Among 9 crystals of the CdI2 type that contain bromine, we search for one with a density of 5.8 g/cm³, within 0.1 g/cm³, calculating each candidate in turn with rev-vdW-DF2 in VASP.

We already know the mean atomic mass for all candidates. Here are the values.

```
candidate  mean atomic mass (u)
SnBr2                      92.8
NiBr2                      72.8
CoBr2                      72.9
PbBr2                     122.3
FeBr2                      71.9
MnBr2                      71.6
CuBr2                      74.5
MgBr2                      61.4
CrBr2                      70.6
```

For crystals of the CdI2 type that contain bromine, earlier results link the two properties: where the mean atomic mass is higher, the density is mostly higher too. That pattern steers the search.

1. The search starts with FeBr2. Its density is 4.9 g/cm³.
2. Since the value lies below the target, we choose SnBr2 for its higher mean atomic mass, 92.8 u. Its result is 4.5 g/cm³.
3. The result for SnBr2 moves away from the target, against the rule of thumb, so the mean atomic mass is not all that counts. The search continues. To raise the value, we try PbBr2, with a mean atomic mass of 122.3 u, which is higher. It returns 5.8 g/cm³.

That matches the target of 5.8 g/cm³, and the search ends after three runs.